At which biaxial strain in the (001) plane does the strain normal to the plane of GeO2 (P4_2/mnm) reach -0.5 %, within 0.1 %? Calculations with PBE in SIESTA answer this. Values are available at -1.6, -0.8, +0.8 and +1.6 %. Other settings have no entries.

Run 1 is at -1.6 %. The result is 1.1 %.

The last value was too high. It is known that a crystal that is stretched in a plane usually gets thinner across it. The next run therefore uses -0.8 %, and the result is 0.5 %.

The last two runs give a linear estimate of about +0.53 %. The next run is at +0.8 %, the nearest available setting. It gives -0.5 %.

This is close enough to -0.5 %. The search is complete.